For W (Pm-3n), the uniaxial stress depends on the strain along [111] under uniaxial stress. This search finds the strain along [111] under uniaxial stress that gives a uniaxial stress of -3.649 GPa, within 0.400 GPa. The calculations are done with SevenNet-l3i5 in SevenNet. The available settings are limited to -2, -1, +1 and +2 %.

At -1 %, the first run gives -1.877 GPa. The current value is too high. It is known that more stretching needs more tensile stress. The search therefore moves to -2 %, which gives -3.796 GPa.

The result matches the target of -3.649 GPa within the tolerance. No further runs are needed. Interpolation gives about -1.92 % as the setting for exactly -3.649 GPa.